### Finding a crystal with a chosen minimum direct gap among films with (10-10) faces that contain nitrogen

In this example we had 10 films with (10-10) faces that contain nitrogen and wanted to find one with a minimum direct gap of 1.7 eV, within 0.1 eV. We calculated the minimum direct gap with PBEsol in the unnamed code, one candidate at a time. The following table shows the mean nearest-neighbour distance for each candidate, taken from earlier calculations.

| candidate | crystal structure | film | mean nearest-neighbour distance (Å) |
|---|---|---|---|
| In6PN5(10-10) | P31m | 16.4 Å | 2.1620 |
| ScInN2(10-10) | R-3m | 3.8 Å | 2.1229 |
| Sc2Al3GaN6(10-10) | – | 9 Å, Sc at the surface | 1.9201 |
| GaIn5N6(10-10) | P31m | 5.2 Å | 2.0343 |
| Al3GaB2N6(10-10) | – | 9 Å, B at the surface | 1.7023 |
| Ga4BN5(10-10) | – | 14 Å, B at the surface | 1.8112 |
| Sc2InN3(10-10) | P-3m1 | 11.1 Å | 2.1184 |
| GaN(10-10) | wurtzite | 11.0 Å | 1.8914 |
| AlGa3In2N6(10-10) | P31m | 4.9 Å | 1.9105 |
| Al3GaIn2N6(10-10) | – | 9 Å, In at the surface | 1.9305 |

We used a trend seen in earlier results for films with (10-10) faces that contain nitrogen: those with a larger mean nearest-neighbour distance mostly had a smaller minimum direct gap. This guided which candidate we picked.

The first candidate was Ga4BN5(10-10), and its minimum direct gap came out as 1.9 eV.

Since the value was too high, the next candidate needed a larger mean nearest-neighbour distance. We took GaN(10-10) (1.8914 Å), which gave 1.6 eV.

With 1.6 eV, GaN(10-10) reached the target, so we stopped after two runs.